### Looking through crystals of two elements for the required static permittivity

The question is which of 13 crystals of two elements has a static permittivity of 8, within 1. I answer it by calculating the candidates one after another with PBE+D3(BJ) in VASP 6.6.1. Here are the known values of the band gap for the candidates, taken from earlier calculations.

| candidate | band gap (eV) |
|---|---|
| SeS2 (C2) | 1.408 |
| BaCl2 (fluorite) | 5.546 |
| BaI2 (Pnma) | 3.288 |
| SbI3 (R-3) | 1.997 |
| ZnCl2 (I-42d) | 3.986 |
| PbI2 (CdI2 type) | 2.183 |
| SiS2 (P2_1/c) | 2.923 |
| YI3 (R-3) | 2.622 |
| GeC (zinc blende) | 1.641 |
| AsI3 (P-31m) | 1.858 |
| ZrCl4 (P2/c) | 3.587 |
| MoS2 (P6_3/mmc) | 0.780 |
| HfS2 (CdI2 type) | 0.862 |

Among crystals of two elements, earlier results show that a larger band gap mostly goes with a lower static permittivity. I let this guide which candidate to try.

I started with MoS2. Its static permittivity comes out as 13. The value is above the target. I therefore chose GeC, with its larger band gap of 1.641 eV, and got 11. From a linear estimate over the last two runs, the band gap should be about 2.933 eV. The closest remaining candidate is SiS2 at 2.923 eV, which gives 6. A straight line through the last two results puts the target at a band gap of about 2.410 eV. Of the remaining candidates, YI3 comes nearest (2.622 eV), and it gives 8. This is the crystal I was looking for, so the search ends after four runs.